For TaN (WC type), the biaxial strain in the (0001) plane is varied until the volume per atom comes within 0.040 Å³ of 10.510 Å³. All runs use PBE in CP2K. Calculations can be run at -4.5, -3, -1.5 and 0 % and at no other settings.

First run: 10.018 Å³ at -4.5 %. The value so far is too low. It is known that stretching a crystal usually gives it more volume. The next setting is therefore -1.5 %. It gives 10.533 Å³. The result meets the target within the tolerance. No further runs are needed. Interpolation between the runs puts an exact value of 10.510 Å³ at about -1.63 %.